# Matching a target band gap among crystals that contain zinc

The search covers 9 crystals that contain zinc. The goal is a band gap of 1.18 eV, within 0.05 eV. Each candidate is calculated in turn with r2SCAN+rVV10 in the unnamed code.

The mean nearest-neighbour distance of each candidate is known from earlier calculations. The table lists it.

```
candidate   structure  mean nearest-neighbour distance (Å)
Ti4ZnPbN2       P-6m2                               2.2883
Zn2CdO3        Cmc2_1                               1.9981
ZnGe4PbN2       P-6m2                               2.3565
ZnSn4PbN2       P-6m2                               2.5971
Zn3Sn5O8         P4mm                               2.0603
Mg2ZnSn5O8       Pmm2                               2.0564
ZnCd2O3        Cmc2_1                               2.0311
ZnO          wurtzite                               1.9644
ZnBe6Ni          R-3m                               2.1845
```

For crystals that contain zinc, earlier results link mean nearest-neighbour distance and band gap. A larger mean nearest-neighbour distance usually comes with a smaller band gap. The next candidate is chosen on this basis.

The first calculation, for Ti4ZnPbN2, gives 0.00 eV. That is too low. The next candidate has a smaller mean nearest-neighbour distance. It is ZnO, at 1.9644 Å, and it gives 1.19 eV. This crystal is the one sought. No further candidates need checking.